The question is this. At which shear strain between [100] and [001] does the band gap of Si4SnC5 (I-4m2) reach 1.798 eV, within 0.006 eV? We answer it with calculations using HSE06 in the unnamed code. The atomic positions and cell shapes had already been relaxed with PBE. The present calculations start from those structures. Not every setting can be computed. The runs are limited to 0, +1.8, +3.6 and +5.4 %.

The search begins at 0 %, and this run gives 1.929 eV.
The first setting tried was the outermost one available. The value it produced was too high. Only one direction is left open. The next run uses +3.6 % and returns 1.872 eV.
The change helped, yet the target is still ahead. The next run, at +5.4 %, yields 1.800 eV.
The result lies within the tolerance, so no further runs are needed.